The search covers 16 crystals that contain nitrogen for a bulk modulus of 251 GPa ± 9 GPa. Each candidate is calculated separately with PET-OMat-S in UPET. The formation energy of each candidate is known from earlier calculations and is listed below.

| candidate | formation energy (eV/atom) |
|---|---|
| Zr5CrN6 (Pmmm) | -1.5507 |
| InBPN (P3m1) | -0.1636 |
| YAlIn2N4 (Cm) | -0.6390 |
| Sc2Al2GaInN6 (Cm) | -1.0617 |
| Sc6Cr2CN (Fm-3m) | -0.3275 |
| TiVN2 (P-3m1) | -1.4033 |
| AlGa3P2N2 (Cmm2) | -0.3802 |
| Sc7InN8 (R-3m) | -1.6812 |
| ZnCd2WN4 (Pc) | -0.1100 |
| Ta2V3CN4 (Amm2) | -0.9780 |
| Al8SiCS2N4 (Amm2) | -0.7232 |
| Y2ScAlIn4N8 (P3m1) | -0.6924 |
| Na3LiGe8N12 (Cm) | -0.2859 |
| Sc4GaN5 (I4/m) | -1.5497 |
| WMoN2 (Pmm2) | -0.3136 |
| ZrHf2Ti2N5 (R3m) | -1.7720 |

Earlier results for crystals that contain nitrogen mostly pair a higher formation energy with a lower bulk modulus. The next candidate is chosen on that basis.

ZnCd2WN4 is calculated first and gives 119 GPa. Sc2Al2GaInN6 follows, chosen for its lower formation energy of -1.0617 eV/atom. Result: 151 GPa. To raise the value, Sc7InN8 (formation energy -1.6812 eV/atom, so lower) is tried: 192 GPa. The result is below target. Next is ZrHf2Ti2N5, with a lower formation energy of -1.7720 eV/atom, giving 252 GPa. That meets the target within the tolerance. This crystal is the one sought, and the search ends here.